This section follows a search through 12 crystals that contain silicon for a minimum direct gap of 3.59 eV, with a tolerance of 0.20 eV, where each candidate was calculated in turn with HSE06 in VASP. Each structure entered these calculations after a prior relaxation with PBE.

Each candidate's mean atomic mass, available before the search, appears in the table below.

| candidate | mean atomic mass (u) |
|---|---|
| Si3Ge13 (P3m1) | 64.28 |
| Si3Ge9Sn4 (Cm) | 75.80 |
| SiGeO4 (I-4m2) | 27.45 |
| Si3Sn (P-4m2) | 50.74 |
| CrSi2 (P6_222) | 36.06 |
| ZrSi5Ge6 (P3m1) | 55.62 |
| SiGeO4 (Pmma) | 27.45 |
| HfSi3O8 (C2) | 32.56 |
| TiSi3O8 (P3) | 21.68 |
| Si2Ge (Cm) | 42.93 |
| ZrSiO4 (P-6m2) | 30.55 |
| SnSiO4 (Cmmm) | 35.13 |

The choice of candidates was guided by a trend seen earlier for crystals that contain silicon: where the mean atomic mass is higher, the minimum direct gap is mostly smaller.

The search begins with CrSi2, which gives a minimum direct gap of 1.60 eV. The value is too low, which points to a crystal with a lower mean atomic mass, and TiSi3O8, whose mean atomic mass is 21.68 u, yields 6.06 eV. From a straight line through the last two results, the target should lie at a mean atomic mass of about 29.64 u. Among the remaining crystals, ZrSiO4, at 30.55 u, is closest and gives 6.35 eV. The result for ZrSiO4 moved away from the target, against the rule of thumb, so the mean atomic mass is evidently not all that counts. The search goes on. Being too high, the result leads to SnSiO4, a candidate with a higher mean atomic mass of 35.13 u. Its calculation gives 3.63 eV. This is the crystal that was sought, and the search ends here.